Among 8 crystals that contain tin, we look for an elastic constant C44 of 87.4 GPa, to within 2.0 GPa, running optB88-vdW in VASP 6.6.1 for one candidate after another. Listed below is the mean nearest-neighbour distance for each candidate, taken from earlier calculations.

| candidate | structure | mean nearest-neighbour distance (Å) |
|---|---|---|
| SiSn | wurtzite | 2.63 |
| GeSn | zinc blende | 2.70 |
| Sn2TeSe | R-3m | 3.08 |
| SnPbO3 | cubic perovskite | 2.22 |
| YSn3 | Cu3Au type | 3.34 |
| AuPd2Sn | P4/mmm | 2.85 |
| CuPd2Sn | P4/mmm | 2.80 |
| SnO2 | rutile | 2.08 |

Among crystals that contain tin, earlier results show that a larger mean nearest-neighbour distance mostly goes with a lower elastic constant C44, and the choice follows this.

For AuPd2Sn, the first candidate, the elastic constant C44 is 49.0 GPa. Too low. Turning to a smaller mean nearest-neighbour distance, the next candidate is SnO2 (2.08 Å), which gives 87.8 GPa. This is the crystal that was looked for. It meets 87.4 GPa, and the search needed two runs.